Here is a search problem. For TiPtSi (Pnma), at which biaxial strain in the (100) plane does the volume per atom come to 14.80 Å³ within 0.03 Å³? The runs use MACE-MPA-0 in MACE. For this exercise, a calculation can be done at -2.4, -1.2, 0, +1.2 and +2.4 %, but not in between or beyond these values.

The first run, at 0 %, gives 15.04 Å³.

So far the result is too high. Here it helps that stretching a crystal usually gives it more volume. Following that, we move to -2.4 %, which gives 14.72 Å³.

The results at -2.4 % and 0 % lie on either side of the target. A run at -1.2 %, between them, gives 14.87 Å³.

Here the search runs out of settings. Between the neighbours -2.4 % and -1.2 % the result passes through 14.80 Å³, but neither lands within the tolerance. We report -1.2 % as the closest, with 14.87 Å³, and note that a straight line between the two results meets the target at about -1.8 %.